At what thickness of a film with (11-20) faces does the surface energy of BaSi2 (P6/mmm) reach 0.548 J/m², to within 0.010 J/m²? In this example we answer that question with LDA calculations in PySCF. Runs are possible at 4.1, 6.1, 8.1 and 10.2 Å, and at no other settings in between or beyond these.

Our first calculation is at 10.2 Å. The result is 0.509 J/m².
As the first run was made at an end of the range and fell short, there is just one direction left to explore. Trying 6.1 Å gives 0.651 J/m².
The target lies between the results at 6.1 Å and 10.2 Å, so we try 8.1 Å, which lies between them. It gives 0.546 J/m².
This is near enough to 0.548 J/m², so we stop after three runs.